Matching the formation energy of ScIn3O6 (R3) to a target through the share of In replaced by Al

Question: which share of In replaced by Al gives ScIn3O6 (R3) a formation energy of -2.12 eV/atom, to within 0.05 eV/atom? Runs with GPAW 26.7.0 at the PBEsol level settle it. We can run at 0, 33.3, 66.7 and 100 % and at no other setting.

A first calculation at 33.3 % yields -2.43 eV/atom.
The value is too low. With only one point, the direction is unclear, so we try 66.7 %, which gives -2.81 eV/atom.
A straight line through the last two runs reaches the target near 6 %. The nearest available setting, 0 %, gives -2.11 eV/atom.
The target, -2.12 eV/atom, is met within tolerance, and the search ends.

All runs, in the order made:

| share replaced (%) | formation energy (eV/atom) |
|---|---|
| 33.3 | -2.43 |
| 66.7 | -2.81 |
| 0 | -2.11 |